The thickness of a film with (100) faces at which the surface energy of GaAlN2 (P-4m2) reaches 2.261 J/m², within 0.004 J/m², is determined from calculations with PBEsol in Quantum ESPRESSO 7.5. Runs are possible at 4.7, 7.9, 11 and 14.1 Å only, and no other settings were considered.

At 14.1 Å, a value of 2.174 J/m² is obtained. With the first run placed at the extreme setting and its value too low, all remaining candidates lay on one side. Of these, 11 Å was calculated next and yielded 2.175 J/m².

The target has not yet been reached in the direction taken, and the search is continued at 7.9 Å, where 2.183 J/m² is obtained. Since the last step was in the right direction but insufficient, the setting is moved on to 4.7 Å, giving 2.262 J/m². Since the deviation from 2.261 J/m² is within the tolerance, this setting was accepted and the search was terminated after four runs.